**Finding the biaxial strain in the (010) plane that gives Ni4CuAg7Sn4 (Pm) a wanted volume per atom**

At which biaxial strain in the (010) plane does the volume per atom of Ni4CuAg7Sn4 (Pm) reach 16.717 Å³, within 0.030 Å³? We answer this with MACE-MPA-0 calculations in MACE. Keep in mind that runs can be done at -2, -1, 0, +1 and +2 % and nowhere in between.

Start with 0 %: the result is 16.903 Å³.

Because stretching a crystal usually gives it more volume, a value that is too high points to -2 %. That run gives 16.567 Å³.

From the last two runs, a linear estimate puts the target at about -1.1 %. At -1 %, the nearest available setting, the result is 16.736 Å³.

That is close enough to the target of 16.717 Å³, and we are done after three runs.